# Solution: choosing the biaxial strain in the (0001) plane that gives Zn4SeS3 (P3m1) its wanted in-plane stress

For Zn4SeS3 (P3m1), find the biaxial strain in the (0001) plane at which the in-plane stress comes to -1.244 GPa within 0.300 GPa. Each run is a calculation with PBE in VASP. Results can be obtained for -2, -1, +1 and +2 %, and for no other settings.

Run one is made at +1 % and gives 1.331 GPa.

Known from physics: more stretching needs more tensile stress. With the current value too high, the search moves to -2 % and obtains -2.902 GPa.

Drawing a straight line through the last two results puts the target at about -0.8 %, so -1 % is run next and gives -1.426 GPa.

The search therefore ends here, after three runs, with a result close enough to -1.244 GPa.

All runs described above are listed below in the order in which they were made.

```
strain (%)  in-plane stress (GPa)
1                           1.331
-2                         -2.902
-1                         -1.426
```